**Which thickness of a film with (100) faces gives MgSiO3 (C2/m) the desired band gap**

Target: a band gap of 5.114 eV for MgSiO3 (C2/m), within 0.004 eV. Setting: thickness of a film with (100) faces. Method: HSE06@PBE in GPAW. The structures come from an earlier relaxation with PBEsol. Calculations are available only at 5.2, 10.3, 15.5 and 20.7 Å.

A first run at 10.3 Å yields 5.029 eV. The value lies below the target. A second run, at 20.7 Å, gives 5.113 eV and shows the direction. This value is close enough to 5.114 eV. The search is complete after two runs.